### Searching films with (010) faces for a wanted electron affinity

This search covers 12 films with (010) faces. The goal is an electron affinity of 3.9 eV, within 0.1 eV. Candidates are calculated one at a time with LDA in CP2K. Structure relaxation was done separately, with PBEsol.

Previous calculations provide the band gap for all candidates. They are listed in the following table.

```
candidate           crystal structure    film  band gap (eV)
Al4Sb3As(010)                      Cm   4.3 Å          1.513
Ga4InAs2P3(010)                    Cm   7.9 Å          1.037
ZnGeN2(010)                    P2_1/c   6.4 Å          1.610
Si4GeC(010)                        Cm   3.6 Å          0.831
Al2GaIn3As3P3(010)                 Cm  12.3 Å          1.093
ScIn2Cu3O6(010)                  C2/m  14.8 Å          0.619
Al6As5P(010)                       Cm   6.0 Å          0.318
AlGa2AsP2(010)                     Cm   7.8 Å          1.097
Si3Ge4C(010)                       Cm   9.4 Å          0.214
Al2In2AsN3(010)                    Cm   8.8 Å          0.552
Ti2N2O(010)                    Cmc2_1  12.0 Å          1.974
Al5InAs3P3(010)                    Cm  17.9 Å          0.893
```

Among films with (010) faces, a larger band gap mostly goes with a smaller electron affinity. This is known from earlier results. It guides the choice of candidates. We start with Si4GeC(010). The result is 4.4 eV. The result is above the target. The next candidate should have a larger band gap. We take Al4Sb3As(010), whose band gap is 1.513 eV. It gives 3.9 eV. The value agrees with 3.9 eV within the tolerance. So this crystal is the one we wanted.